Crystals of the Cu3Au type with a specified density

This section searches 10 crystals of the Cu3Au type for a density of 17.00 g/cm³ within 0.50 g/cm³, calculating one candidate after another with PBE in VASP.

The mean atomic mass of each candidate is already known and is listed below.

```
candidate	mean atomic mass (u)
NbIr3	167.4
SrSn3	110.9
Ag3Hg	131.1
AlPt3	153.1
Al3Ag	47.2
Ga3Ge	70.4
ZrIr3	167.0
LiPd3	81.5
AuPd3	129.1
NiRh3	91.9
```

In earlier results for crystals of the Cu3Au type, the density mostly rises with the mean atomic mass: a higher mean atomic mass goes with a higher density. The candidates are chosen accordingly.

Run 1: LiPd3, 9.28 g/cm³. The result falls short of the target. The next candidate has a higher mean atomic mass: Ag3Hg (131.1 u), giving 11.49 g/cm³. Since the value lies below the target, NbIr3 is chosen for its higher mean atomic mass of 167.4 u. It yields 18.44 g/cm³. A straight line through the last two results puts the target at a mean atomic mass of about 159.9 u. Of the crystals left, AlPt3 comes nearest, with 153.1 u, and gives 16.92 g/cm³. This is the crystal sought. The search is complete after four runs.